The search covers 13 crystals that contain oxygen, looking for an elastic constant C11 of 309.61 GPa with a tolerance of 8.00 GPa. Each candidate is calculated separately with SevenNet-0 in SevenNet 0.13.0. The table below lists the formation energy of every candidate, taken from earlier calculations.

```
candidate	formation energy (eV/atom)
HfZn2SiO6 (R3)	-2.3564
CaTiO3 (cubic perovskite)	-3.1244
HfSnCO (R3m)	-1.1590
Mg3SO2 (P-3m1)	-2.0826
TiPbSeO2 (P4/mmm)	-1.5963
RbHgCO3F (P-6m2)	-1.4848
CaTiO2F2 (R3m)	-3.2413
KLaZr2O6 (P4/mmm)	-3.1679
Ba2RuSnO6 (P4/mmm)	-1.9876
Mg2ZrSiO6 (R3)	-2.8449
Mg5Cu2O7 (I4/mmm)	-2.0621
Y4ZnP4O (P-43m)	-1.5351
LaGa2BiO6 (P4/mmm)	-1.9915
```

Earlier results for crystals that contain oxygen show that those with a higher formation energy mostly have a lower elastic constant C11, and this guides the choice of candidates.

1. Calculation starts with Y4ZnP4O, whose elastic constant C11 comes out at 132.51 GPa.
2. With the result below the target, the search moves to a lower formation energy and takes CaTiO3 (−3.1244 eV/atom), which gives 321.97 GPa.
3. A value that is too high calls for a higher formation energy, so Mg2ZrSiO6, whose formation energy is −2.8449 eV/atom, is calculated next, giving 308.87 GPa.

This crystal meets the target of 309.61 GPa, so the search ends after three runs.